Crystals that contain scandium: selection by band gap

Among 11 crystals that contain scandium, a crystal with a band gap of 2.30 eV ± 0.10 eV is sought. Candidates are calculated one by one with r2SCAN in GPAW. Table: formation energy of the candidates, from earlier calculations.

\begin{tabular}{lr}
\hline
candidate & formation energy (eV/atom) \\
\hline
ScCuSn (half-Heusler) & -0.6236 \\
YSc2In2N5 (Cmmm) & -1.1746 \\
BaScNbPbO6 (R3) & -2.9672 \\
ScGa5N6 (P3m1) & -0.7918 \\
Cs2ScTlCl6 (P4/mmm) & -2.0200 \\
KScHf2O6 (Amm2) & -3.3510 \\
Y3Sc3FeP2 (Amm2) & -0.7309 \\
ScCd3 (P6\_3/mmc) & -0.2560 \\
ScCdS2Cl (P2/m) & -1.3805 \\
ScMn3S4 (Pm-3m) & -1.3126 \\
Sc2Zr2O7 (Fd-3m) & -3.5613 \\
\hline
\end{tabular}

Earlier results for crystals that contain scandium show that those with a higher formation energy mostly have a smaller band gap. This guides the choice of candidates.

Run 1: YSc2In2N5, band gap 1.05 eV.

Too low. Moving to a lower formation energy, Cs2ScTlCl6 (-2.0200 eV/atom) is calculated next and gives 0.00 eV.

With Cs2ScTlCl6 the result moved away from the target. The dependence on formation energy is only approximate, and further candidates are tried. Since the result falls short of the target, the search turns to Sc2Zr2O7, whose formation energy is lower, at -3.5613 eV/atom. Its result is 2.35 eV.

Sc2Zr2O7 meets the target with 2.35 eV, after three runs.